**Screening crystals of space group R-3m for a target transverse speed of sound**

The task is to identify, among 13 crystals of space group R-3m, one with a transverse speed of sound of 2.556 km/s within 0.060 km/s. Calculations with r2SCAN in the unnamed plane-wave code are carried out for one candidate at a time. The table below records the volume per atom of the candidates, taken from earlier calculations.

\begin{tabular}{lr}
\hline
candidate & volume per atom (Å³) \\
\hline
Ti3Co4Cu & 12.2 \\
LiCoIrSi & 11.1 \\
Hf2Ni3S2 & 14.6 \\
CaHgO2 & 17.2 \\
AlInAu2O4 & 12.9 \\
Ir3Sn2S2 & 18.1 \\
NaSbSe2 & 25.8 \\
ZrMoSi2 & 17.4 \\
Sc3AlN4 & 10.6 \\
Mg2Ni3B & 11.5 \\
BaSrMn2F12 & 13.0 \\
AlCu & 13.3 \\
Li5Zr2 & 20.1 \\
\hline
\end{tabular}

Among crystals of space group R-3m, earlier results indicate that a larger volume per atom mostly goes with a lower transverse speed of sound. The selection of candidates is guided accordingly.

1. The first candidate is NaSbSe2, whose transverse speed of sound comes out as 2.257 km/s.
2. As the value is too low, the search moved to a smaller volume per atom, taking Li5Zr2 (20.1 Å³). The outcome was 2.252 km/s.
3. The result for Li5Zr2 moved away from the target, contrary to the rule of thumb, which indicates that volume per atom is not the only factor. The search continues. Because the result is too low, a candidate with a smaller volume per atom followed, namely Ir3Sn2S2 with 18.1 Å³. The calculated value is 2.406 km/s.
4. The last two results, taken on a straight line, point to a volume per atom of approximately 16.2 Å³. This is best matched among the remaining crystals by CaHgO2, with 17.2 Å³. The result was 1.605 km/s.
5. For CaHgO2, the rule of thumb did not hold: the result moved away from the target. Evidently more than the volume per atom is involved, and the search proceeds. Since the value falls short of the target, the next candidate was chosen with a smaller volume per atom. This is AlCu, at 13.3 Å³, and the result was 2.966 km/s.
6. A straight line through the last two results places the target at a volume per atom of about 14.5 Å³. Of the remaining candidates, Hf2Ni3S2 comes nearest, at 14.6 Å³, and it gave 2.534 km/s.

This identifies the crystal sought, and no further candidates need to be examined.